### C (diamond): lattice parameter a against share of C replaced by Ge

Which share of C replaced by Ge brings the lattice parameter a of C (diamond) to 3.9104 Å? We accept results within 0.1000 Å. Each run is done with the unnamed code at the PBE level. The list of possible settings is fixed: 0, 12.5, 62.5, 87.5 and 100 %. Runs at other settings are not possible.

The first run, at 0 %, gives 3.5716 Å. The opening run used one end of the settings. Its value is below what we want. Only the settings on one side can help now. With 62.5 %, the result is 4.9104 Å. A linear estimate from the last two points puts the target near 16 %. We run 12.5 %, the closest setting. It gives 3.8653 Å. This matches 3.9104 Å within the tolerance. No further runs are needed.